Searching over the strain along [110] under uniaxial stress for a wanted minimum optical phonon frequency in LiZnP (half-Heusler)

We look for the strain along [110] under uniaxial stress that brings the minimum optical phonon frequency of LiZnP (half-Heusler) to 230 cm⁻¹ (tolerance 1 cm⁻¹), calculating with PBEsol in VASP 6.6.1. The choice is limited to 0, +0.75, +1.5 and +2.25 %. Settings in between can't be run.

Run one is at 0 % and yields 236 cm⁻¹.

We started at the end of the range, and the result came out too high. That leaves settings on one side only. Next is +0.75 %, which gives 230 cm⁻¹. Good enough. The search is finished.